We sought the biaxial strain in the (100) plane at which the maximum atomic spin moment of LaMnSi2 (Cmcm) reached 2.270 μB to within 0.005 μB, using PBE calculations in CP2K 2026.2. Runs were possible only at 0, +1.2, +2.4 and +3.6 %.

Starting at 0 %, we obtained 2.235 μB.

With the first run at one end of the range and its value too low, the remaining settings all lay on one side. We ran +1.2 % next and obtained 2.269 μB.

This met the target of 2.270 μB within the tolerance after two runs in total.